### Locating the pressure at which SnTe (rock salt) attains a given transverse speed of sound

The aim was to find the pressure for which SnTe (rock salt) has a transverse speed of sound of 2.192 km/s, to a tolerance of 0.005 km/s. Calculations were carried out with PBEsol in VASP 6.6.1. Runs are available at 0, 1.5, 3 and 6 GPa and at no other settings.

The search started at 0 GPa, where the value obtained was 2.154 km/s. An extreme setting was used for the first run, and its value fell short of the target. The remaining candidates therefore all lay to one side of it. Moving to 1.5 GPa gave 2.178 km/s. From a linear estimate through the last two runs, the target should be reached at roughly 2.4 GPa. At 3 GPa, the closest accessible setting, the value was 2.203 km/s. Although the target of 2.192 km/s is bracketed by the results for 1.5 GPa and 3 GPa, two neighbouring settings, neither lies within the tolerance, so the search stops without a match. The closest result is 2.203 km/s, obtained with 3 GPa. Interpolating linearly, the target would be reached at roughly 2.3 GPa.